### Matching a desired minimum direct gap within crystals of space group P-3m1

Calculations with HSE06@PBE in GPAW were performed for one candidate at a time, in order to identify among 12 crystals of space group P-3m1 one whose minimum direct gap is 1.660 eV, within 0.100 eV. Before the present calculations, all structures had been relaxed using rev-vdW-DF2. Known values of mean atomic mass for the candidates are given in the table.

| candidate | mean atomic mass (u) |
|---|---|
| GeBi2Sb2S7 | 80 |
| Ga2Cd2O5 | 49 |
| CdGe2Cl6 | 52 |
| Mg3H4O5 | 13 |
| CdGe2Br6 | 82 |
| CdBi4Te7 | 153 |
| PtSn2Se2S4 | 80 |
| Y2Ge2O5 | 45 |
| ZrPtS4 | 69 |
| ZrSnSe4 | 88 |
| CdH2O2 | 29 |
| Lu2Ge2O5 | 64 |

The selection was guided by earlier results for crystals of space group P-3m1, in which a higher mean atomic mass is mostly accompanied by a smaller minimum direct gap.

A value of 3.740 eV was obtained for the first candidate, CdGe2Cl6.

As the value exceeded the target, ZrSnSe4, whose mean atomic mass is higher at 88 u, was calculated next and gave 1.661 eV.

With 1.661 eV, ZrSnSe4 lies within the tolerance of the target. The search required two runs.